**Lattice parameter a of CoRh (R-3m) as a function of pressure**

Target: a lattice parameter a of 2.57 Å for CoRh (R-3m), within 0.01 Å. Variable: pressure. Method: PBEsol in GPAW. Only the following settings are available: 0, 4, 8 and 12 GPa.

At 0 GPa, the first run gives 2.61 Å. Because pressure usually shortens the lattice parameters and the current value is too high, the next setting to try is 4 GPa. This yields 2.60 Å. Not far enough yet. Continuing in the same direction, the run at 8 GPa gives 2.59 Å. Go further in the same direction. At 12 GPa, the result is 2.57 Å. That meets the tolerance, and the search stops after four runs.